To find where the transverse strain of Co5Ru (P2/m) equals -0.29 % within 0.03 %, we vary the strain along [010] under uniaxial stress and calculate each setting with PBE in VASP 6.6.1. We compute this quantity only at -1, -0.5, +0.5 and +1 %.

At -0.5 %, the calculation yields 0.15 %. With the current value too high, we turn to +1 %, because a crystal that is stretched in one direction usually shrinks across it. This run yields -0.30 %.

The result meets the tolerance, and no further runs are needed. By interpolation between the runs, the exact target of -0.29 % corresponds to about +0.967 %.